Here's the question. At what biaxial strain in the (110) plane does the minimum direct gap of Ba2ZrSnO6 (P4/mmm) reach 5.2 eV, within 0.1 eV? We answer it with HSE06@PBE calculations in GPAW 26.7.0. The geometries here were relaxed with PBEsol first. These calculations used them as they were. The choices are 0, +1.2, +2.4 and +3.6 %. Those are the only settings we can run.

The first run is at 0 %, and it gives 5.4 eV.

Too high at the extreme setting. So we can drop that end and look only the other way. +1.2 % is next. The result is 5.2 eV. This one is within the tolerance. So we are finished. It took two runs.